The task is to find which of 11 crystals that contain aluminium has an elastic constant C13 of 89 GPa, within 5 GPa. Single-candidate runs with rev-vdW-DF2 in CP2K are used. Table: mean nearest-neighbour distance of the candidates, from earlier calculations.

| candidate | structure | mean nearest-neighbour distance (Å) |
|---|---|---|
| Al2TeC | R3m | 2.15 |
| Al5As3P2 | R3m | 2.42 |
| BaAl2Te4 | I422 | 2.79 |
| MgAl | R-3m | 3.00 |
| Al3AsP2 | I-4m2 | 2.40 |
| AlInTe2 | P-6m2 | 2.74 |
| TiAlC2 | P4/mmm | 2.15 |
| AlP | wurtzite | 2.38 |
| YAl2InN4 | P-42m | 2.01 |
| Sc2AlN3 | P-3m1 | 2.17 |
| Al2SeS | P-6m2 | 2.40 |

Trend for crystals that contain aluminium from earlier results: larger mean nearest-neighbour distance, mostly lower elastic constant C13. The search follows this trend. Run 1: Al5As3P2, elastic constant C13 36 GPa. Since the result falls short of the target, the search turns to YAl2InN4, whose mean nearest-neighbour distance is smaller, at 2.01 Å. Its result is 123 GPa. From the last two results, a linear estimate places the target at a mean nearest-neighbour distance of about 2.17 Å. The candidate nearest to this is Sc2AlN3, with a mean nearest-neighbour distance of 2.17 Å. It gives 88 GPa. This meets the target within the tolerance, and the search among the crystals ends here.